The target is a density of 1.30 g/cm³ for NaH (rock salt). A deviation of up to 0.03 g/cm³ is acceptable. We change the share of Na replaced by Li and calculate with PBE in CP2K 2026.2. Only the following settings can be chosen for a run: 0, 25, 50, 75 and 100 %.

First we try 100 %. We obtain 0.80 g/cm³. A result that is too low at the outermost setting leaves only one direction open. The subsequent run therefore used 75 %, for which the value was 1.00 g/cm³.

We are getting closer. To reach the target, we go further, to 25 %. This yields 1.28 g/cm³. With 1.28 g/cm³ at 25 %, we are within the tolerance. So 25 % is our result. The search needed three runs.

Every run we made so far appears in the table below. The runs are listed from first to last.

```
share replaced (%)  density (g/cm³)
100                            0.80
75                             1.00
25                             1.28
```